Here the question is which of 15 germanium vacancies in crystals that contain oxygen reaches a defect formation energy of 10.940 eV, give or take 0.090 eV. The defect formation energy is computed for one candidate at a time, with PBE in the unnamed code.

Earlier calculations provide the maximum shift of a host atom of all candidates, listed here.

| candidate | crystal structure | defect | max. shift of a host atom (Å) |
|---|---|---|---|
| HfGeO4 | Cmmm | Ge vacancy, cell of 47 atoms | 0.42 |
| SiGeO4 | P2_1/c | Ge vacancy, cell of 35 atoms | 0.17 |
| Mg2SiGeO6 | R3 | Ge vacancy, cell of 39 atoms | 0.36 |
| SiGe3O8 | P2/m | Ge vacancy (site 2 of 2), cell of 47 atoms | 0.09 |
| MgZnSiGeO6 | R3 | Ge vacancy, cell of 39 atoms | 0.36 |
| ZnCdGeSnO6 | R3 | Ge vacancy, cell of 39 atoms | 0.94 |
| SiGeN2O | Cm | Ge vacancy, −1.5% biaxial strain in the (001) plane, cell of 34 atoms | 0.44 |
| In2Ge2O7 | Fd-3m | Ge vacancy, cell of 43 atoms | 0.37 |
| Cd2GeSnO6 | R3 | Ge vacancy, cell of 39 atoms | 0.56 |
| GeSnO4 | Cmmm | Ge vacancy, cell of 23 atoms | 0.26 |
| Si2GeO6 | C2 | Ge vacancy, cell of 35 atoms | 0.16 |
| CaGe2O5 | P-1 | Ge vacancy (site 3 of 3), cell of 31 atoms | 0.58 |
| Si3GeO8 | P2/m | Ge vacancy, cell of 71 atoms | 0.18 |
| LaYGeO5 | Pc | Ge vacancy (site 1 of 2), cell of 31 atoms | 1.01 |
| MgTi2GeO6 | R3 | Ge vacancy, cell of 39 atoms | 0.38 |

Among germanium vacancies in crystals that contain oxygen, a larger maximum shift of a host atom has mostly gone with a lower defect formation energy in earlier results. This guides which candidate to try next. First, the Ge vacancy in LaYGeO5 is calculated, with a result of 8.756 eV. The result lies below the target, so we pick the Ge vacancy in ZnCdGeSnO6, whose maximum shift of a host atom of 0.94 Å is smaller. Its result is 9.296 eV. This is too low, so we move to a crystal with a smaller maximum shift of a host atom: the Ge vacancy in CaGe2O5, with 0.58 Å. It gives 10.807 eV. A linear estimate from the last two results places the target near a maximum shift of a host atom of 0.55 Å. The nearest remaining candidate is the Ge vacancy in Cd2GeSnO6 (0.56 Å), which yields 10.317 eV. The Ge vacancy in Cd2GeSnO6 does not follow the rule of thumb, since its result lies further from the target. So the maximum shift of a host atom is not all that counts, and the search continues. Since the result is below the target, the next candidate should have a smaller maximum shift of a host atom. We choose the Ge vacancy in SiGeN2O (0.44 Å), which gives 9.330 eV. With the Ge vacancy in SiGeN2O, the result moved the wrong way. The rule of thumb is only a rough guide, and the maximum shift of a host atom is not all that matters. We carry on. Because the last result is too low, the next choice is the Ge vacancy in GeSnO4, a crystal with a smaller maximum shift of a host atom (0.26 Å). It gives 10.888 eV. This crystal meets the target within the tolerance, and no further candidates need to be checked.